The task is to find, among 10 crystals of four elements, a crystal with a formation energy of -0.40 eV/atom to within 0.06 eV/atom. Each candidate is calculated in turn with PBEsol in VASP.

For each candidate, the mean nearest-neighbour distance has already been calculated, and these values are collected in the following table.

| candidate | structure | mean nearest-neighbour distance (Å) |
|---|---|---|
| MnCoNiPt | Imma | 2.544 |
| Al2Ga2Bi2Se9 | Pbam | 2.471 |
| Co2Ru2Si3Ge | Pm | 2.345 |
| KTi2BiO6 | Amm2 | 1.997 |
| AlGa3SbP5 | R3m | 2.381 |
| ZnGa4As4S | R3m | 2.405 |
| V2RuBiO6 | R3 | 1.984 |
| AlFeBi2O6 | C2/m | 1.967 |
| AlGaInN3 | P2_1 | 1.944 |
| ZrHfSnSe6 | P3m1 | 2.729 |

For crystals of four elements, earlier results indicate that the formation energy is mostly higher where the mean nearest-neighbour distance is larger, and the search made use of this. Starting with V2RuBiO6, the calculated formation energy is -1.61 eV/atom. With the result too low, the search moves to ZnGa4As4S, whose mean nearest-neighbour distance of 2.405 Å is larger, and obtains -0.39 eV/atom. That places it within the tolerance, and the search concludes after two runs.